This section identifies which of 11 crystals that contain aluminium reaches a Young's modulus of 212.68 GPa to within 10.00 GPa. Each candidate is calculated in turn with LDA in GPAW. The volume per atom of each candidate is known from earlier calculations and is listed below.

| candidate | structure | volume per atom (Å³) |
|---|---|---|
| TiAl2B6 | R-3m | 8.22 |
| ScAlGaN3 | P3m1 | 9.44 |
| SrAlGeH | P3m1 | 18.21 |
| ScAlO3 | R32 | 9.77 |
| AlIn2SbAs2 | P3m1 | 27.46 |
| Al2InP3 | P3m1 | 21.51 |
| LiAlSn | half-Heusler | 21.00 |
| Al2BAs2P | I-4m2 | 18.45 |
| Al2InAs2P | I-4m2 | 23.03 |
| YScAlN3 | P3m1 | 10.93 |
| NbAlPb2O6 | Fm-3m | 11.62 |

Earlier results for crystals that contain aluminium show that those with a larger volume per atom mostly have a lower Young's modulus. This guides the choice of candidates.

As the first candidate, ScAlGaN3 has a Young's modulus of 410.14 GPa.

This is above the target, so a crystal with a larger volume per atom is next: LiAlSn, with 21.00 Å³. It gives 85.98 GPa.

From the last two results, a linear estimate suggests a volume per atom of about 16.48 Å³. Among the remaining crystals, SrAlGeH (18.21 Å³) is closest, and its value is 105.90 GPa.

Being below the target, the result calls for a smaller volume per atom. The next candidate, NbAlPb2O6 at 11.62 Å³, gives 261.58 GPa.

The results indicate that the wanted crystal should have a volume per atom between 11.62 Å³ and 18.21 Å³, in line with the rule used to select candidates. None of the candidates not yet computed lies in this range. The closest value obtained was 261.58 GPa, for NbAlPb2O6, with 212.68 GPa as the target. The search comprised four runs in total.